The task: find the pressure at which LuScAl2O6 (P2_1/c) has a change in volume per atom of -3.75 %, to within 0.30 %. Each run is a PET-MAD-S 1.6 calculation in UPET. The choice is limited to 3, 6, 9 and 12 GPa, the only settings at which runs can be made.

The search begins at 3 GPa, which gives -1.93 %. The first result, taken at an end of the range, was too high. That leaves settings on one side only, so we go on with 6 GPa, which yields -3.80 %. That is close enough to -3.75 %, so we stop.